Among 9 crystals of space group I2_12_12_1, I looked for one with a formation energy of −0.3449 eV/atom, within 0.0100 eV/atom. I calculated the formation energy with LDA in CP2K, one candidate at a time. Earlier calculations give the volume per atom for all candidates. I list them below.

| candidate | volume per atom (Å³) |
|---|---|
| InCuAsCl | 23.43 |
| AlBPN | 10.95 |
| InAgSeS | 24.89 |
| GaAgTeS | 24.45 |
| GaAgSeS | 22.01 |
| SiGeSnN4 | 11.43 |
| AlGaBiAs | 26.12 |
| Cd2SeS | 25.91 |
| MgSiAsP | 21.62 |

The choice of candidates follows earlier results for crystals of space group I2_12_12_1: there, those whose volume per atom is larger mostly have a formation energy that is higher as well. For the first candidate, SiGeSnN4, I obtained −0.5978 eV/atom. Too low. I picked MgSiAsP next, with a larger volume per atom of 21.62 Å³, and obtained −0.3425 eV/atom. With this result within the tolerance, the search is over after two runs, and this is the crystal I was after.